**Memo: change in volume per atom requirement and candidate selection among point defects in crystals that contain phosphorus**

Target: a change in volume per atom of 0.565 %, within 0.100 %, among 14 point defects in crystals that contain phosphorus. Each candidate is calculated in turn with PET-MAD-S 1.6 in UPET 0.3.1. The table below lists the distance to the site's neighbours of each candidate, taken from earlier calculations.

| candidate | crystal structure | defect | mean distance to neighbours (Å) |
|---|---|---|---|
| AlIn2AsP2 | P3m1 | C-doped, cell of 24 atoms | 2.1638 |
| AlGaPN | Pmm2 | 12.5% Si | 2.3963 |
| Al2InP3 | P3m1 | Pb-doped, −2.4% biaxial strain in the (0001) plane, cell of 24 atoms | 2.5806 |
| AlGaAsP | Pmm2 | In-doped, cell of 32 atoms | 2.5679 |
| Nb4AsP3 | C2 | 6.25% Hf | 2.6095 |
| Mg4P2Se | P4/mmm | Bi-doped, cell of 28 atoms | 2.8572 |
| Al2In2As3P | Pm | 25% Pb | 2.7239 |
| ZrRuP | Pnma | As-doped, cell of 24 atoms | 2.6632 |
| Ga2AsP | P-4m2 | Te-doped, cell of 32 atoms | 2.6660 |
| TaP | I4_1md | 10% Nb | 2.5381 |
| Al3AsP2 | P3m1 | Sb-doped, cell of 48 atoms | 2.5619 |
| Al2InAsP2 | Imm2 | Cd-doped, cell of 30 atoms | 2.5797 |
| Al2PN | R3m | 7.14% Si | 1.8012 |
| Ga2PN | R3m | Ge-doped, cell of 28 atoms | 2.3481 |

Among point defects in crystals that contain phosphorus, a larger distance to the site's neighbours has mostly gone with a larger change in volume per atom in earlier results, and the search uses this as a guide. Starting with As-doped ZrRuP gives a change in volume per atom of 0.799 %. With the result too high, the search moves to Nb4AsP3 with 6.25% Hf, whose distance to the site's neighbours is 2.6095 Å, a smaller value. It yields 0.622 %. That matches the target of 0.565 %, and the search ends after two runs.